To find which of 15 crystals that contain aluminium reaches a Debye temperature of 540.3 K within 30.0 K, the candidates are calculated one after another with SevenNet at the SevenNet-l3i5 level.

The table below gives the mean atomic mass of each candidate, which is known beforehand.

```
candidate            mean atomic mass (u)
Al3GaO6 (R3)                        24.67
MgSc2ZnAl2O8 (Imm2)                 25.83
AlBi3O6 (R3)                        74.99
Al4CuRh (I422)                      45.73
ScAl3O6 (R3)                        22.19
Al5GaSb3As3 (Pm)                    66.22
Sr2NbAlO6 (P4/mmm)                  39.11
LaAlPbO4 (I4mm)                     62.44
Al5AsP4 (Imm2)                      33.37
Na6ZnAlSn (Cm)                      38.78
Al3BAs2P2 (Pmm2)                    37.94
LuAl4In3O12 (R3)                    40.97
YAlGa (Cmcm)                        61.87
Sc2AlGaN4 (Pm)                      30.33
AlWMo3S8 (R3m)                      58.09
```

The choice of candidates was guided by earlier results for crystals that contain aluminium, in which a higher mean atomic mass is mostly accompanied by a lower Debye temperature.

LaAlPbO4 is taken as the first candidate and yields 346.5 K. Because the last value is too low, Al4CuRh is chosen next for its lower mean atomic mass of 45.73 u, yielding 283.4 K. That Al4CuRh moves the result away from the target shows the limits of the rule of thumb, since the mean atomic mass is not all that counts. As the result falls short of the target, the search turns to a crystal with a lower mean atomic mass, namely MgSc2ZnAl2O8 (25.83 u), and obtains 666.9 K. Joining the last two results by a straight line suggests a mean atomic mass near 32.40 u. The nearest remaining candidate is Al5AsP4, with 33.37 u, for which the result is 467.2 K. A straight line through the last two points indicates a mean atomic mass of about 30.61 u, and Sc2AlGaN4, whose mean atomic mass of 30.33 u is the nearest among the rest, returns 526.1 K. As this result meets the target within the tolerance, this crystal is the one being looked for, and the search was complete after five runs.